**Tuning the mean nearest-neighbour distance of Si4GeSn3 (Cm) by biaxial strain in the (001) plane**

Calculations with PBEsol in VASP serve to establish the biaxial strain in the (001) plane at which Si4GeSn3 (Cm) attains a mean nearest-neighbour distance of 2.4740 Å, within 0.0030 Å. The available runs are restricted to the settings -4.5, -3, -1.5 and 0 %.

The search starts at 0 %, where the result is 2.4902 Å.

It is known that stretching a crystal usually moves its atoms apart. With the present value too high, the appropriate next setting is -3 %, and it gives 2.4559 Å.

Drawing a straight line through the two most recent results gives about -1.4 % for the target. The run at -1.5 %, the nearest available setting, gives 2.4730 Å.

The value is within the tolerance of the target, so the search stops here, after three runs in total.